### Searching crystals of space group R3 that contain oxygen for a chosen minimum direct gap

This search goes through 14 crystals of space group R3 that contain oxygen to find one with a minimum direct gap of 3.78 eV, within 0.10 eV. Candidates are calculated one by one with r2SCAN, using VASP. The crystal structures were relaxed beforehand with a different method, PBEsol.

Below, the candidates are listed together with their mean atomic mass, which is known beforehand.

\begin{tabular}{lr}
\hline
candidate & mean atomic mass (u) \\
\hline
LiTi2BiO6 & 40.8 \\
ZnCdSn2O6 & 51.1 \\
LiSn2BiO6 & 54.9 \\
Mg2TiSiO6 & 22.1 \\
YAl3O6 & 26.6 \\
Al4GaIn3O12 & 35.7 \\
Sc2GaInO6 & 37.0 \\
LiAlSn2O6 & 36.7 \\
Zn2GePbO6 & 50.7 \\
ScIn3O6 & 48.5 \\
Sc2AlBiO6 & 42.2 \\
Cd2SiSnO6 & 46.8 \\
LaYScAlO6 & 39.6 \\
Sc3GaO6 & 30.1 \\
\hline
\end{tabular}

For crystals of space group R3 that contain oxygen, earlier results give a useful rule: when the mean atomic mass is higher, the minimum direct gap is mostly smaller. The choice below follows this rule. Candidate 1 is ScIn3O6, with a calculated minimum direct gap of 2.88 eV. Too low. Following the rule of thumb, we pick Sc2AlBiO6, with a lower mean atomic mass of 42.2 u. The result is 2.93 eV. The value is short of the target, so a crystal with a lower mean atomic mass comes next. For Al4GaIn3O12, with 35.7 u, the result is 3.38 eV. From the last two results, a straight line points to a mean atomic mass near 29.9 u. Sc3GaO6 is nearest among those left, with 30.1 u, and gives 5.03 eV. The search ends here without a match. From the results so far and the rule that guided the search, the wanted crystal should have a mean atomic mass between 30.1 u and 35.7 u. None of the untried candidates falls in that range. The closest result was that of Al4GaIn3O12, at 3.38 eV.